**A search among crystals of space group P-4m2 that contain sulfur for a crystal with a given volume per atom**

Which of 11 crystals of space group P-4m2 that contain sulfur has a volume per atom of 19.2 Å³, within 0.2 Å³? We answer this by calculating one candidate at a time with MACE-MPA-0+D3(BJ) in MACE 0.3.16. Before the search, the mean atomic mass of each candidate is available. The values are these:

```
candidate  mean atomic mass (u)
InAgS2                    71.70
CdHgS2                    94.28
LiAlS2                    24.51
Mg2SeS                    39.91
MgZnS2                    38.45
Zn2SeS                    60.45
Bi2SBr2O                 104.30
In2CuAgS4                 66.16
CuInS2                    60.62
Bi2SI2O                  119.97
MgCdS2                    50.21
```

Earlier results for crystals of space group P-4m2 that contain sulfur show that those with a higher mean atomic mass mostly have a larger volume per atom. This guides the choice of the next candidate.

1. The first candidate is CdHgS2. Its volume per atom comes out as 25.7 Å³.
2. The value exceeds the target. A candidate with a lower mean atomic mass is LiAlS2 (24.51 u), and its result is 19.2 Å³.

The search is complete: this is the crystal we were after, found after two runs.